This entry seeks, among 11 crystals that contain phosphorus, one with a Young's modulus of 67.07 GPa, within 7.00 GPa. The Young's modulus is calculated for one candidate at a time with PET-OMAD-S in UPET.

The table lists the formation energy for each candidate, known from earlier calculations.

| candidate | structure | formation energy (eV/atom) |
|---|---|---|
| Ga6SbAs4P | R3 | -0.277 |
| AlPt5P | P4/mmm | -0.639 |
| GaIn3As2P2 | P-4m2 | -0.220 |
| PtP2 | Pa-3 | -0.780 |
| Cd6As3P | R-3m | 0.126 |
| YCuAsP | P4/nmm | -0.962 |
| Ca2AsP5 | Cm | -0.645 |
| Ga4Bi2SbP | I-42m | -0.059 |
| Ga5SbAs2P2 | R3m | -0.274 |
| AlGa2In2P5 | R3m | -0.325 |
| TaNb2VAs2P2 | Pmn2_1 | -0.844 |

Among crystals that contain phosphorus, a higher formation energy has mostly gone with a lower Young's modulus in earlier results, and the search uses this to choose.

A first calculation, for Ga6SbAs4P, yields 90.34 GPa. With the result too high, GaIn3As2P2 is chosen for its higher formation energy of -0.220 eV/atom. It returns 76.03 GPa. Too high a value calls for a higher formation energy. The candidate Ga4Bi2SbP, with -0.059 eV/atom, is calculated next and gives 63.35 GPa. That value meets the target of 67.07 GPa, so this crystal is the one looked for.